Searching crystals of two elements for a given net spin moment per atom

Which of 8 crystals of two elements has a net spin moment per atom of 1.131 μB, within 0.040 μB? To answer this, the candidates are calculated one at a time with WC in ABINIT. All structures had first been relaxed with PBEsol. The table below lists the density of states near the Fermi level of each candidate. These values come from earlier calculations.

```
candidate,structure,DOS within 0.2 eV of the Fermi level (states/eV per atom)
CoAg,P4/mmm,1.1
CrB2,P6/mmm,0.9
MnCo,CsCl type,0.8
CoSi,P4/mmm,0.5
FeB2,P6/mmm,0.6
CoPd,P4/mmm,1.2
MnCo,P4/mmm,1.1
CoPt,P4/mmm,1.1
```

Among crystals of two elements, the density of states near the Fermi level and the net spin moment per atom mostly rise together. So a higher density of states near the Fermi level points to a larger net spin moment per atom. This guides the next choice. The first calculation is for FeB2. Its net spin moment per atom is 0.238 μB. This is too low. So the next candidate should have a higher density of states near the Fermi level. It is CrB2, with a density of states near the Fermi level of 0.9 states/eV per atom. It gives 0.340 μB. The result is too low. The next candidate is CoPd, with a higher density of states near the Fermi level of 1.2 states/eV per atom. It gives 1.116 μB. This is the crystal that was looked for. The search ends here.